## Pressure as a control parameter for the lattice parameter c of Al2B2AsN3 (R3m)

The aim was to identify the pressure at which Al2B2AsN3 (R3m) has a lattice parameter c of 36.782 Å, within 0.040 Å. To this end, PBE+D3(BJ) calculations were carried out with VASP 6.6.1. No runs are possible at settings other than 0, 1, 2 and 3 GPa.

The search was started at 2 GPa, where 36.699 Å was found. The value obtained so far was too low. Since pressure usually shortens the lattice parameters, the search moved to 1 GPa, which gave 36.906 Å. No setting was found that meets the tolerance. The results for 1 GPa and 2 GPa, two neighbouring settings, lie on either side of 36.782 Å. With 36.699 Å, 2 GPa comes closest. Interpolating linearly between the two results gives an estimate of about 1.6 GPa.